Searching films that contain vanadium for a target density of states near the Fermi level

The question is which of 8 films that contain vanadium has a density of states near the Fermi level of 0.896 states/eV per atom, within 0.020 states/eV per atom. The density of states near the Fermi level is calculated with PBEsol in SIESTA 5.4.2, one candidate at a time.

Previously calculated values of the mean nearest-neighbour distance are shown below. Each row is one candidate.

| candidate | crystal structure | film | mean nearest-neighbour distance (Å) |
|---|---|---|---|
| TiVSi4(010) | Amm2 | 5.2 Å | 2.479 |
| VC(001) | rock salt | 12.3 Å | 2.011 |
| VNi2(001) | – | 8 Å, Ni at the surface | 2.451 |
| TiVCN(110) | P4/mmm | 4.1 Å | 2.004 |
| Nb3V2N5(11-20) | – | 7 Å, V at the surface | 2.081 |
| VNiAg(001) | – | 8 Å, Ag at the surface | 2.453 |
| VGeO4(010) | Cmmm | 12.9 Å | 1.864 |
| VNiPt(001) | C2/c | 10.7 Å | 2.517 |

Among films that contain vanadium, a larger mean nearest-neighbour distance usually goes with a higher density of states near the Fermi level. The search uses this to pick the next candidate.

1. The first candidate is TiVSi4(010). Its density of states near the Fermi level comes out as 0.701 states/eV per atom.
2. This is too low. So a crystal with a larger mean nearest-neighbour distance is next: VNiPt(001), with 2.517 Å. It gives 0.886 states/eV per atom.

The result is within the tolerance of the target. This crystal is the answer, found after two runs.